## Finding the strain along [110] under uniaxial stress that gives YMg (CsCl type) a chosen volume per atom

Problem: find the strain along [110] under uniaxial stress for which the calculated volume per atom of YMg (CsCl type) lies within 0.02 Å³ of 26.83 Å³. Method: AM05, in VASP. Only the following settings are available for runs: 0, +0.8, +1.6 and +2.4 %.

At +2.4 %, the starting point, the result is 27.06 Å³.

Our current result is too high. We know that stretching a crystal usually gives it more volume, and this tells us to move to +1.6 %. There the value is 26.95 Å³.

If the value changes linearly, the target lies at about +0.73 %. So we take +0.8 %, the nearest setting, and find 26.84 Å³.

This result is close enough to the target of 26.83 Å³, and we stop here after three runs.